Target: a minimum direct gap of 4.50 eV within 0.10 eV, among 9 crystals that contain zinc. Each candidate was calculated individually with rSCAN using GPAW. All crystal structures were relaxed beforehand with PBEsol.

For all candidates, the mean atomic mass is already known and is given in the following table.

| candidate | structure | mean atomic mass (u) |
|---|---|---|
| MgZnO2 | R-3m | 30.42 |
| ZnAl4CdO8 | F-43m | 29.55 |
| Mg3ZnO4 | C2/m | 25.29 |
| ZnAl2Se4 | spinel | 62.18 |
| MgZnCd2Te4 | P3m1 | 103.11 |
| Zn3CdSe4 | Pm | 78.05 |
| ZnHg2SeS2 | I-4m2 | 101.61 |
| Zn3CdTe4 | Pm | 102.37 |
| ZnO | zinc blende | 40.69 |

Among crystals that contain zinc, a higher mean atomic mass has mostly gone with a smaller minimum direct gap in earlier results, and the selection was made accordingly.

First, MgZnCd2Te4 was calculated. The result is 1.52 eV.

Too low. Moving to a lower mean atomic mass, the next candidate is MgZnO2 (30.42 u), which yields 3.70 eV.

To raise the result, a candidate with a lower mean atomic mass was selected: Mg3ZnO4, with 25.29 u. It gives 4.49 eV.

This crystal meets the criterion, and the search stops here.